# Which biaxial strain in the (100) plane gives TiWO5 (Pmn2_1) the wanted strain normal to the plane

This exercise finds the biaxial strain in the (100) plane giving TiWO5 (Pmn2_1) a strain normal to the plane of 0.58 %, within 0.07 %. All runs are PET-OMat-S calculations in UPET. The choice of settings is limited to -1.5, -0.75, +0.75 and +1.5 %.

Starting at −0.75 % gives 0.35 %.
So far the result is too low. We know that a crystal that is stretched in a plane usually gets thinner across it. This points to −1.5 % as the next setting, which gives 0.72 %.
Both neighbouring settings, −1.5 % and −0.75 %, miss the tolerance, although the target of 0.58 % lies between their results. The search therefore reports −1.5 % as the closest, with 0.72 %. Interpolating linearly between the two results gives an estimate of about −1.22 %.